Problem: find the shear strain between [1-100] and [11-20] at which the band gap of ScAlGaN3 (P3m1) reaches 1.221 eV within 0.010 eV. The band gap is calculated with PBE in ABINIT. Only the settings 0, +1.8, +3.6 and +5.4 % can be computed.

The first run, at 0 %, gives 1.364 eV. An extreme setting was used first and gave a value above the target. The search is thus confined to the settings on the opposite side, of which +1.8 % is taken next. It yields 1.303 eV.

The linear estimate based on the last two runs is +4.2 %. At +3.6 %, the nearest setting available, the result is 1.220 eV. The result lies within the tolerance, so the search ends here.